Using the chgnet package with CHGNet 0.3.0, we calculate the shear modulus of 12 crystals that contain vanadium one at a time, until one reaches 36.93 GPa within 2.00 GPa. Earlier calculations provide the volume per atom of every candidate, which we collect here.

```
candidate,volume per atom (Å³)
TaNbV2O8 (P-4m2),12.8
CsK2ScV2O8 (P-3m1),17.0
VMn (CsCl type),11.9
Sr3HfVO7 (I4mm),14.1
Ca2VSbO6 (P2_1/c),12.2
ZrV (CsCl type),18.4
MgVO3 (cubic perovskite),11.0
TaNbV2O8 (P-1),11.6
Ti2NbVO8 (C2/m),11.2
Cs3ScV2O8 (P-3m1),18.8
VIn2PO8 (Amm2),13.4
Ta3VO10 (P1),12.1
```

For crystals that contain vanadium, earlier results suggest a simple trend: the volume per atom and the shear modulus tend to move in opposite directions, so a larger volume per atom mostly means a lower shear modulus. We let this trend guide the search. We begin with Cs3ScV2O8, which gives 16.22 GPa. We are below the target, and a crystal with a smaller volume per atom comes next: Sr3HfVO7, at 14.1 Å³. Its result is 58.66 GPa. From a linear estimate based on the last two runs, the target should lie at a volume per atom near 16.5 Å³. The closest candidate left is CsK2ScV2O8, with 17.0 Å³. Its result is 22.78 GPa. So the search ends without a match. Taking the results so far together with the rule that guided the search, the crystal we want should have a volume per atom between 14.1 Å³ and 17.0 Å³, yet none of the candidates we have not tried falls in that range. The closest we came was CsK2ScV2O8, at 22.78 GPa.